**Screening crystals that contain nickel for a target volume per atom**

Which of 10 crystals that contain nickel has a volume per atom of 12.10 Å³, within 0.20 Å³? Candidates are calculated one at a time with PBE in VASP 6.6.1.

The mean atomic mass of each candidate is already known:

| candidate | mean atomic mass (u) |
|---|---|
| Ni3Pt (R-3m) | 92.8 |
| Na2NiO2 (Cmc2_1) | 27.3 |
| Ho3Ni7C2 (R-3m) | 77.5 |
| MnNi4PC2 (I4/mcm) | 43.1 |
| Hf4NiSi (P4/mcc) | 133.5 |
| Lu2Ga8Ni (P4/mmm) | 87.9 |
| Al4NiCu2Pt (Pmm2) | 61.1 |
| La6Al16CoNi6 (Fm-3m) | 57.8 |
| Mg2MnNi (P6_3cm) | 40.6 |
| AlNi (P2_13) | 42.8 |

In earlier results on crystals that contain nickel, mean atomic masses and volumes per atom mostly rise together, a higher mean atomic mass going with a larger volume per atom. The search relies on this.

1. The first candidate is Lu2Ga8Ni, with a volume per atom of 17.79 Å³.
2. Next, with a lower mean atomic mass: Na2NiO2 (27.3 u), giving 12.20 Å³.

This is the crystal being looked for. The search ends after two runs.